A search among crystals of space group P4/nmm for a chosen Grüneisen parameter

Calculations with PBEsol in VASP 6.6.1 were made one candidate at a time to find which of 11 crystals of space group P4/nmm had a Grüneisen parameter of 1.82, with a tolerance of 0.03. For each candidate, the bulk modulus was available from previous calculations, as the table shows.

```
candidate  bulk modulus (GPa)
TaRuN                   321.1
TiCu                    145.7
HfAg                    133.4
CsLiSe                   20.6
TaWN                    344.8
HfSiO                   190.8
WMo                     303.8
SrAgTeF                  53.5
NaZnAs                   42.7
CaZnSbF                  55.2
SrZnPF                   65.6
```

The selection was guided by earlier results for crystals of space group P4/nmm, in which the Grüneisen parameter was mostly larger where the bulk modulus was higher. The first crystal calculated was CsLiSe. Its Grüneisen parameter came out at 1.32. The value lay below the target. The next candidate therefore had a higher bulk modulus: TiCu, with 145.7 GPa, which gave 1.56. A linear estimate from the last two results placed the target near a bulk modulus of 281.2 GPa. The closest remaining candidate was WMo, with 303.8 GPa, which gave 1.68. Too low a value led to TaWN, whose bulk modulus of 344.8 GPa was higher. The calculation gave 1.82. This crystal was therefore the one sought, and the search ended after four runs.